To establish the share of Li replaced by Na that gives LiTaO3 (R-3c) a mean nearest-neighbour distance of 2.0776 Å, within 0.0050 Å, a series of SevenNet-0 calculations is run in SevenNet. Calculations are available only at 0, 25, 50, 75 and 100 %.

At 25 %, the starting point, the calculation gives 2.0183 Å.

Since the result falls short of the target and the direction of the dependence is not yet known, a further run follows at 0 %. The result there is 2.0001 Å.

Since the previous step took the result further from the target, a setting on the other side is tried next. At 75 %, the result is 2.0639 Å.

On a linear estimate from the last two points, the target would be met at about 91 %. A run at 100 %, the nearest setting available, gives 2.0873 Å.

The target of 2.0776 Å lies between the results for 75 % and 100 %, which are neighbouring settings, but neither result is within the tolerance. The closer of the two is 100 %, with 2.0873 Å. Linear interpolation between the two results reaches the target at about 90 %.